## Band gap of SnBiSbTe4 (single layer) as a function of biaxial strain in its plane

PBE calculations in VASP 6.6.1 locate the biaxial strain in its plane that gives SnBiSbTe4 (single layer) a band gap of 0.601 eV, within 0.020 eV. The setup permits calculations at -3, -1.5, 0, +1.5 and +3 % and at no other settings.

A first calculation at 0 % returns 0.708 eV. That lies above the target. One run cannot show which way to move, so the next run goes to +3 % and gives 0.476 eV.

A straight line through the last two runs reaches the target at about +1.4 %. The nearest available setting is +1.5 %, which gives 0.592 eV. That result meets the tolerance, and the search ends after three runs.

For reference, the table lists each run described above in order of execution.

```
strain (%)	band gap (eV)
0	0.708
3	0.476
1.5	0.592
```